This study seeks the pressure that brings the lattice parameter a of CaSnO3 (R3m) to 5.623 Å, within 0.007 Å, by means of LDA calculations with VASP. The set of settings at which runs were possible comprises 0, 4, 8 and 16 GPa and no others.

The search starts at 8 GPa and returns 5.549 Å. The value obtained so far is too low. Since pressure usually shortens the lattice parameters, the next run used 0 GPa, which gave 5.628 Å. This falls within the tolerance, and the search is accordingly concluded. From the interpolated results, exactly 5.623 Å corresponds to a setting of about 0.51 GPa.